### Screening crystals that contain aluminium for band gap

The target is a band gap of 1.74 eV, within 0.20 eV, among 11 crystals that contain aluminium. Each candidate is calculated in turn with r2SCANh, using VASP 6.6.1. Structural relaxation preceded these calculations and was done with r2SCAN. For every candidate the mean atomic mass is already available:

| candidate | structure | mean atomic mass (u) |
|---|---|---|
| GaAlN2 | I-42d | 31 |
| GaAlAs2 | I-42d | 62 |
| AlN | wurtzite | 20 |
| AlGaIn4As6 | Cm | 84 |
| InAlN2 | P3m1 | 42 |
| AlIn5Sb3As3 | P3m1 | 99 |
| Sc2AlN3 | Immm | 26 |
| Al3SbAs2 | Imm2 | 59 |
| AlGaIn2As4 | R3m | 78 |
| LaScAl2O6 | P-3m1 | 33 |
| GaAlP2 | I-42d | 40 |

Within crystals that contain aluminium, earlier results link a higher mean atomic mass to a smaller band gap in most cases, which guides the choice of candidates.

AlGaIn2As4 comes first. Its band gap is 0.87 eV. With the result too low, Al3SbAs2 is chosen for its lower mean atomic mass of 59 u. It returns 1.84 eV. This is the crystal the search was looking for, found after two runs.